Tuning the density of Sc3InO6 (Pm) through the pressure

Using PBE in GPAW, we look for the pressure that brings the density of Sc3InO6 (Pm) to 4.54 g/cm³, within 0.01 g/cm³. What we have to work with is a fixed set of settings, namely 0, 2, 4 and 8 GPa.

The first run is at 0 GPa, and it comes out at 4.49 g/cm³.

What we have so far is too low. Physics helps here: pressure raises the density. Following that, the next setting is 2 GPa, and it gives 4.55 g/cm³. So we have hit the target of 4.54 g/cm³ within the tolerance, and it took two runs in total.